Search over biaxial strain in the (11-20) plane for a target volume per atom of BaSr2Ti2SnO9 (P3m1)

At which biaxial strain in the (11-20) plane does the volume per atom of BaSr2Ti2SnO9 (P3m1) come to 13.231 Å³, within 0.030 Å³? Runs with PBE in VASP 6.6.1 were made to find out. No runs were possible between or beyond the listed settings, which were 0, +1, +2 and +3 %.

The run at 0 % came first and gave 13.032 Å³. Because stretching a crystal usually gives it more volume and the value so far was too low, the setting +2 % was tried next. It gave 13.409 Å³. A straight line through the last two runs reached the target at about +1.1 %. The nearest setting available, +1 %, gave 13.216 Å³. This met the target of 13.231 Å³: at +1 %, the value was 13.216 Å³, after three runs.